This section looks for the pressure at which the change in volume per atom of NaF (rock salt) is −3.0 %, within 0.3 %. All runs use PBEsol in VASP 6.6.1. Calculations can be carried out only at the following settings: 1.5, 3, 4.5 and 6 GPa.

The first run, at 6 GPa, gives −9.2 %.

With the first run at the end of the available range and its result too low, all remaining candidates lie on one side. 4.5 GPa is tried next and gives −7.3 %.

The last two runs, joined by a straight line, put the target near 1.1 GPa. 1.5 GPa is the closest available setting and gives −2.8 %.

The search is complete, since this value is within the tolerance.